# Selection of a crystal from films with (11-20) faces that contain sulfur by its electron affinity

The search is for a crystal among 8 films with (11-20) faces that contain sulfur whose electron affinity is 3.629 eV within 0.030 eV. Calculations with revTPSS in VASP 6.6.1 are done for one candidate at a time. Prior to these calculations, the geometries were relaxed using another method, PBEsol. The following table lists the previously calculated band gap of each candidate.

```
candidate	crystal structure	film	band gap (eV)
Zn2SeS(11-20)	P3m1	7.8 Å	2.69
ZnS(11-20)	wurtzite	11.3 Å	2.81
Zn3Cd2Se2S3(11-20)	R3m	6.0 Å	2.33
Hg2SeS(11-20)	P3m1	8.5 Å	0.98
Zn2TeS(11-20)	R3m	6.1 Å	1.80
PbS(11-20)	NiAs type	12.2 Å	0.66
Ge2TeS(11-20)	R3m	6.0 Å	0.52
SnPbSeS(11-20)	R3m	8.4 Å	0.99
```

The choice was guided by a trend seen in earlier results for films with (11-20) faces that contain sulfur: a larger band gap mostly comes with a smaller electron affinity. Starting with ZnS(11-20), a value of 3.344 eV is found. This is too low, so a crystal with a smaller band gap is taken next: Zn3Cd2Se2S3(11-20), with a band gap of 2.33 eV. It gives 3.649 eV. This is therefore the crystal that was being looked for, with the target of 3.629 eV met within tolerance.